# Search over biaxial strain in the (001) plane for the density of TiPt3 (Cu3Au type)

Calculations with MEAM in LAMMPS determine the biaxial strain in the (001) plane at which the density of TiPt3 (Cu3Au type) comes to 17.023 g/cm³, within 0.030 g/cm³. Runs are available only at -2.4, -1.2, 0, +1.2 and +2.4 %.

The run at 0 % comes first and gives 17.140 g/cm³. So far the value was too high. The next setting, +1.2 %, lies on the side indicated by the fact that stretching a crystal usually lowers its density. Its result was 17.003 g/cm³. The value is close enough to the target, so no further run is needed. The search took two runs. By interpolation, the value of exactly 17.023 g/cm³ corresponds to about +1.02 %.